Calculations with PBEsol in VASP determine at which biaxial strain in its plane the ionisation energy of ZrHfSe4 (single layer) reaches 5.68 eV within 0.01 eV. Computations were restricted to 0, +1, +2 and +3 %.

At +1 %, the first run yields 5.59 eV. This falls short of the target, and a single point does not show which way to move. A run at +3 % gives 5.77 eV. From a straight line through the last two results, the target lies at about +2.0 %. We run at +2 %, the nearest setting available, and obtain 5.68 eV. The result matches the target of 5.68 eV within tolerance, and no further runs are needed.